## A search of crystals of four elements for a given volume per atom

The task is to find, among 12 crystals of four elements, one with a volume per atom of 21.96 Å³, within 0.20 Å³. Candidates are calculated one by one with PBE+U in VASP 6.6.1. The table lists the mean atomic mass of each candidate, which is already known:

\begin{tabular}{lrr}
\hline
candidate & structure & mean atomic mass (u) \\
\hline
Ca2NiIrO6 & P2\_1/c & 43 \\
BaInNiF7 & C2/c & 44 \\
CsNiSnF7 & Cmcm & 44 \\
V2Hg2OF6 & I4\_1/amd & 58 \\
Ca2ZrVO6 & P-1 & 32 \\
V6Fe4Cu2O17 & Cm & 32 \\
KNaNiF5 & C2/m & 27 \\
Cr4Co3AgO12 & Im-3 & 34 \\
Gd2TiZnO6 & P2\_1/c & 52 \\
Li2Ti3NiO8 & R3 & 25 \\
Gd2Mn3Sb4S12 & Cm & 64 \\
Ca6CrCo3O12 & R32 & 30 \\
\hline
\end{tabular}

Earlier work on crystals of four elements links mean atomic mass to volume per atom. A higher mean atomic mass mostly comes with a larger volume per atom. The choice of candidates follows this.

We start with Gd2TiZnO6, which gives 12.03 Å³. Since the result is too low, the next choice is Gd2Mn3Sb4S12, with a higher mean atomic mass of 64 u. The calculation gives 21.95 Å³. This is within the tolerance. The search is complete.